The aim is a density of 3.941 g/cm³ for Ca2TiSiO6 (Fm-3m), with a tolerance of 0.008 g/cm³. The required biaxial strain in the (001) plane is located by a series of rigid-ion Morse calculations in LAMMPS. The settings considered here are restricted to 0, +1.5, +3 and +4.5 %.

An initial run is made at 0 % and results in 3.992 g/cm³. It is known that stretching a crystal usually lowers its density. With the current value too high, the calculation was therefore repeated at +3 %, which yielded 3.886 g/cm³. From a straight line through the two most recent results, the target is expected at about +1.4 %. The run is made at +1.5 %, the nearest available setting, and gives 3.941 g/cm³. The target is thus reached within the tolerance, and the search was completed after three runs.